The question is which of 13 crystals that contain selenium has a minimum direct gap of 2.64 eV, within 0.10 eV. The minimum direct gap is calculated for one candidate at a time with PBE0 in PySCF. Prior to these calculations, the geometries were relaxed using another method, PBEsol.

For each candidate, the mean atomic mass is already available:

| candidate | mean atomic mass (u) |
|---|---|
| Zn2TeSe (P-4m2) | 84.3 |
| MgSe (wurtzite) | 51.6 |
| Cd2Sn2SeS3 (Cm) | 79.7 |
| Cd4TeSe3 (Pmm2) | 101.8 |
| Pb3Se2S (Immm) | 135.3 |
| Cd2TeSe (P-4m2) | 107.8 |
| ZnHg2Se3 (I-4m2) | 117.2 |
| RuSe2 (Pnnm) | 86.3 |
| Pb2TeSe (P3m1) | 155.2 |
| Sn2Pb2Te3Se (C2/m) | 139.2 |
| In2CdSe4 (P-42m) | 94.0 |
| CaSe (rock salt) | 59.5 |
| TaCu3Se2S2 (Cmm2) | 74.2 |

Since earlier results for crystals that contain selenium show that a smaller minimum direct gap is mostly found together with a higher mean atomic mass, the candidates were chosen accordingly.

The search begins with In2CdSe4. Its minimum direct gap comes out as 2.47 eV.

This is too low, so a crystal with a lower mean atomic mass is taken next: RuSe2, with a mean atomic mass of 86.3 u. It gives 2.57 eV.

This is therefore the crystal that was being looked for, with the target of 2.64 eV met within tolerance.